Finding the pressure at which Co2Cu4PdPt (P4mm) reaches a target density of states near the Fermi level

At which pressure the density of states near the Fermi level of Co2Cu4PdPt (P4mm) comes to 0.482 states/eV per atom, within 0.003 states/eV per atom, is settled here by calculations with LAK in VASP. Before these calculations, all structures were relaxed with PBE. Only the settings 0, 5, 10 and 15 GPa were available for the runs.

Starting at 5 GPa, the calculation gives 0.490 states/eV per atom. Since the value is too high and one run alone cannot show the direction, a second run follows at 15 GPa, giving 0.474 states/eV per atom. The last two runs, joined by a straight line, place the target at about 10.0 GPa. At 10 GPa, the nearest setting to that, the result is 0.482 states/eV per atom. The tolerance is satisfied at this point, which concludes the search.